Which of 8 crystals that contain nitrogen has a minimum direct gap of 7.5 eV, within 0.1 eV? We calculate the minimum direct gap for one candidate at a time, with PBE0 in the unnamed code. The atom positions and cell shapes come from an earlier relaxation with LDA.

The mean atomic mass of every candidate is already known. The table lists it.

| candidate | mean atomic mass (u) |
|---|---|
| Y2ScGaN4 (R-3m) | 43.56 |
| Y2ScAlN4 (R-3m) | 38.22 |
| ScAlN2 (P3m1) | 24.99 |
| AlBN2 (P3m1) | 16.45 |
| InN (wurtzite) | 64.41 |
| GaAlN2 (P3m1) | 31.18 |
| InAlN2 (P3m1) | 42.45 |
| Y2ScInN4 (R-3m) | 49.20 |

Earlier results for crystals that contain nitrogen show a pattern. Those with a higher mean atomic mass mostly have a smaller minimum direct gap. This guides the choice of the next candidate.

Y2ScGaN4 comes first. It gives 3.1 eV.

That is too low. So the next crystal should have a lower mean atomic mass. We pick AlBN2, with 16.45 u. It gives 7.5 eV.

That is close enough to 7.5 eV. The search among the crystals ends here.